# Searching crystals of two elements for a target maximum zone-centre phonon frequency without LO shift

Which of 13 crystals of two elements has a maximum zone-centre phonon frequency without LO shift of 692 cm⁻¹, to within 10 cm⁻¹? We calculate the maximum zone-centre phonon frequency without LO shift one candidate at a time with N12 in VASP 6.6.1. The mean atomic mass is already known for every candidate and is listed below.

| candidate | mean atomic mass (u) |
|---|---|
| CaO (rock salt) | 28.04 |
| K2O (rutile) | 31.40 |
| InAs (zinc blende) | 94.87 |
| Ta2Mo3 (I4/mmm) | 129.95 |
| BaS2 (Immm) | 67.15 |
| Cu3Pd (I4/mmm) | 74.26 |
| Au3Pd (I4/mmm) | 174.33 |
| GaSb (zinc blende) | 95.74 |
| VO2 (rutile) | 27.65 |
| Nb2Mo3 (I4/mmm) | 94.73 |
| NbAs (I4_1md) | 83.91 |
| VSe2 (rutile) | 69.63 |
| SrS2 (Immm) | 50.58 |

In earlier results for crystals of two elements, a higher mean atomic mass usually came with a lower maximum zone-centre phonon frequency without LO shift. The search makes use of this.

We start with Nb2Mo3, which gives 263 cm⁻¹.

We need a higher value, so we choose VO2 with its lower mean atomic mass of 27.65 u. It gives 694 cm⁻¹.

So this is the crystal that matches the target of 692 cm⁻¹, and the search ends.